Problem: find one of 16 crystals that contain tellurium with a density of 4.65 g/cm³, allowing 0.10 g/cm³. Calculations use PET-OMat-S+D3(BJ) in UPET, one candidate at a time.

For all candidates, the mean atomic mass is available beforehand:

| candidate | mean atomic mass (u) |
|---|---|
| Sb2Te2Se (Cm) | 115.54 |
| InBi2SbTe3Se3 (Cm) | 127.43 |
| BiSb5Te6Se3 (Cm) | 121.35 |
| AlGaIn2Te4 (P3m1) | 104.59 |
| Cd2HgTe2S (Imm2) | 118.78 |
| CdHg4Te5 (I-4m2) | 155.28 |
| Bi2Sb2TeSe3S2 (Cm) | 109.01 |
| Al2TeSe (Cm) | 65.13 |
| In2Sb2Te5Se (P1) | 119.01 |
| HgZnTe2 (R3m) | 130.29 |
| GaInTeS (P-6m2) | 86.05 |
| Hg8Te7Se (Pmm2) | 161.06 |
| Sb2TeSeS (P2/m) | 96.43 |
| Ga4Te3Se (Pm) | 92.58 |
| BiSb3Te5Se (Cm) | 129.12 |
| Mg3Zn5Te2Se6 (P1) | 70.55 |

For crystals that contain tellurium, earlier results indicate that the density is mostly higher where the mean atomic mass is higher. The choice of candidates follows this trend.

Start with Hg8Te7Se. The result is 7.76 g/cm³. This result is too high. A crystal with a lower mean atomic mass is tried next. That is GaInTeS, with a mean atomic mass of 86.05 u. It gives 5.10 g/cm³. A linear estimate based on the last two runs points to a mean atomic mass of about 73.36 u. Mg3Zn5Te2Se6, at 70.55 u, is the nearest remaining choice and gives 4.63 g/cm³. This is the required crystal. The search took three runs.